The question here is which pressure brings the density of states near the Fermi level of SiSnSbN (P3m1) to 0.155 states/eV per atom, within 0.004 states/eV per atom. We answer it with rev-vdW-DF2 calculations in VASP. The possible settings are 0, 2, 4 and 6 GPa. Runs at other values are not an option.

The first run, at 0 GPa, gives 0.126 states/eV per atom. The opening run sat at one end of the range of settings, and its value was too low. With only one direction left to explore, we move to 2 GPa, which produces 0.155 states/eV per atom. That is within the tolerance, so the search ends here after two runs.